## Matching a required density of states near the Fermi level within crystals of space group Pm

Among 11 crystals of space group Pm, a density of states near the Fermi level of 0.46 states/eV per atom, within 0.01 states/eV per atom, is sought. Each candidate is calculated in turn with PBE+D3(BJ) in GPAW.

Earlier calculations give the volume per atom for each candidate, as follows.

```
candidate   volume per atom (Å³)
TaPtSeS3                    19.4
HfTaSe2S2                   21.1
TaPtAs2Cl2                  20.7
MoSnSe2S2                   21.0
HfSnP2I2                    27.7
TiSnTe2S2                   25.1
ZrVSe2S2                    20.1
TaPtAs2Br2                  22.3
TaPtAs2I2                   24.9
ReMoSe2S2                   18.2
ReMoS4                      17.0
```

For crystals of space group Pm, earlier results link a larger volume per atom to a lower density of states near the Fermi level in most cases. The choice follows this rule.

Starting with TiSnTe2S2 gives a density of states near the Fermi level of 0.35 states/eV per atom. The value falls short of the target, so the next candidate has a smaller volume per atom. TaPtAs2Cl2, at 20.7 Å³, gives 0.29 states/eV per atom. Against the rule of thumb, TaPtAs2Cl2 moved the result away from the target. The volume per atom does not decide alone. A value below the target calls for a crystal with a smaller volume per atom. The choice falls on ReMoS4 (17.0 Å³), which yields 0.47 states/eV per atom. This is within the tolerance, and the search stops at this crystal after three runs.